The aim is to find the strain along [11-20] under uniaxial stress at which the mean nearest-neighbour distance of K2PtC2 (P-3m1) reaches 2.0950 Å, within 0.0006 Å. Calculations with r2SCAN in the unnamed code are used to answer this. Only the settings 0, +1, +2 and +3 % were available for the runs.

A first calculation at 0 % returns 2.1034 Å. The opening run sat at one end of the available settings, and the value it produced was too high. The remaining candidates all lie on one side, so +2 % comes next. Its result is 2.0953 Å. That value is close enough to the target of 2.0950 Å, and no further runs are needed.